There are 9 crystals of the Cu3Au type to choose from, and the one wanted has a bulk modulus of 60.9 GPa, to within 7.0 GPa. Its bulk modulus is found by calculations with PET-OMat-S in UPET, done for one candidate after another. The following table shows the mean nearest-neighbour distance of the candidates, which is known from earlier calculations.

| candidate | mean nearest-neighbour distance (Å) |
|---|---|
| YSn3 | 3.3405 |
| CuAg3 | 2.8504 |
| Pd3Ir | 2.7670 |
| YGa3 | 3.0355 |
| AgAu3 | 2.9350 |
| FeNi3 | 2.4968 |
| Mg3Bi | 3.2725 |
| Pt3Ru | 2.7780 |
| TaCo3 | 2.5707 |

For crystals of the Cu3Au type, previous calculations suggest that a larger mean nearest-neighbour distance usually goes together with a smaller value of the bulk modulus. The search made use of this trend. For the first candidate, CuAg3, the calculated bulk modulus is 95.4 GPa. The value is too high. The next choice is therefore YGa3, which has a larger mean nearest-neighbour distance of 3.0355 Å, and its result is 60.5 GPa. The result is within the tolerance, which means this crystal is the answer, found after two runs.